The question is which of 11 crystals that contain lead reaches a minimum direct gap of 2.35 eV within 0.10 eV. Each candidate gets its own r2SCAN calculation in GPAW. The candidates and their mean atomic masses, which are already known:

| candidate | structure | mean atomic mass (u) |
|---|---|---|
| MgPbSeS | Pmm2 | 86 |
| PbSe2O5 | P2_1/c | 56 |
| Cs2CdPbBr6 | P4/mmm | 106 |
| Pb8SeS7 | P2/m | 123 |
| SrTi2PbO6 | I4mm | 49 |
| RbPbCl3 | cubic perovskite | 80 |
| CsPbBr3 | cubic perovskite | 116 |
| SnPb2Se3 | P-3m1 | 128 |
| BaHf2PbO6 | Pmm2 | 80 |
| Pb3Te2S | I4/mmm | 151 |
| PbZrO3 | Pnma | 69 |

Earlier results for crystals that contain lead show that those with a higher mean atomic mass mostly have a smaller minimum direct gap. I use this to guide the choice.

My first calculation is for SnPb2Se3. The result is 0.24 eV. That is too low, so I take a crystal with a lower mean atomic mass: RbPbCl3, with 80 u. It gives 2.38 eV. The result is close enough to 2.35 eV, which makes this the crystal I was after.